### The biaxial strain in the (0001) plane at which Si3Ge4Sn (P3m1) reaches a desired volume per atom

This search asks which biaxial strain in the (0001) plane gives Si3Ge4Sn (P3m1) a volume per atom of 24.55 Å³, to within 0.10 Å³. Each step is a PBE calculation in GPAW 26.7.0. We can compute the crystal only at 0, +1.2, +2.4 and +3.6 %.

The first run, at 0 %, gives 23.88 Å³. The current value is too low. It is known that stretching a crystal usually gives it more volume, so the search shifts to +1.2 % and finds 24.37 Å³.

The direction is right, the distance not yet. At +2.4 %, the value is 24.87 Å³. No setting meets the target. The neighbours +1.2 % and +2.4 % bracket 24.55 Å³, but both miss it by more than the tolerance allows. Of the two, +1.2 % comes closest with 24.37 Å³, and a straight line between them crosses the target near +1.6 %.